Calculations at the PBE level in GPAW were used to locate the share of Sn replaced by Si at which Sn (diamond) attains a density of 3.97 g/cm³, to within 0.20 g/cm³. Runs can be carried out only at 0, 12.5, 62.5, 75 and 100 %, with no intermediate settings.

We began at 0 %, which yields 5.40 g/cm³.

With the first run placed at one end of the range of settings and its result too high, all remaining candidates lie on a single side. Among them, 62.5 % comes next, and it gives 3.99 g/cm³.

The result lies close enough to 3.97 g/cm³ to fall within the tolerance, and no further runs are needed.